**Volume per atom across crystals that contain tin: a targeted search**

The question is which of 12 crystals that contain tin reaches a volume per atom of 30.733 Å³ to within 0.700 Å³. Candidates are calculated one after another with PET-OMat-S in UPET. For each candidate the mean atomic mass is known in advance. The table gives these values.

```
candidate            mean atomic mass (u)
GeSnO2 (Imma)                        55.8
Zr5CuSn3 (P6_3/mcm)                  97.3
Mn3Co3Sn2 (P-4m2)                    72.4
Na6ZnSn2 (C2/m)                      49.0
Sn7C (P-43m)                        105.4
SnP (I4mm)                           74.8
Ge3Sn (P-3m1)                        84.1
Sc2ZnSnO6 (P-6m2)                    37.0
LuPtSn2 (P4/mmm)                    151.9
Ge5SnPb4 (Imm2)                     131.1
VInSnC (P3m1)                        74.1
VSiSnC (Pmm2)                        52.4
```

For crystals that contain tin, previous results show that the volume per atom is mostly larger where the mean atomic mass is higher. The next candidate is chosen with this in mind.

The first candidate is Na6ZnSn2, and its volume per atom comes out at 28.992 Å³.

Below target. Next: GeSnO2, higher mean atomic mass (55.8 u). Result: 16.900 Å³.

Against the rule of thumb, GeSnO2 lies further from the target than before. The mean atomic mass evidently does not decide the matter alone, and the search goes on. Since the value lies below the target, Sn7C is chosen for its higher mean atomic mass of 105.4 u. Its result is 30.873 Å³.

That identifies the crystal in question, and the search stops here.